**Screening crystals of space group Amm2 by maximum zone-centre phonon frequency without LO shift**

We look for a crystal among 8 crystals of space group Amm2 with a maximum zone-centre phonon frequency without LO shift of 568 cm⁻¹. A deviation of up to 20 cm⁻¹ is accepted. Each candidate is calculated separately with VASP 6.6.1 at the PBE level. The table below shows the volume per atom for each candidate. These values come from earlier calculations.

| candidate | volume per atom (Å³) |
|---|---|
| KTaO3 | 13.100 |
| MgCd3Se4 | 29.059 |
| CaZn3Se4 | 27.715 |
| RbTaO3 | 13.720 |
| In5PS4Cl2 | 30.051 |
| NaTaO3 | 12.630 |
| LiTaO3 | 12.576 |
| TaW2CN2 | 10.619 |

We pick candidates using earlier results for crystals of space group Amm2. In that group, a larger volume per atom mostly means a lower maximum zone-centre phonon frequency without LO shift.

We start with MgCd3Se4. The result is 264 cm⁻¹.

The value falls short. NaTaO3 has a smaller volume per atom, namely 12.630 Å³. We calculate it and get 580 cm⁻¹.

The result is close enough to the target. So this crystal is the one we wanted.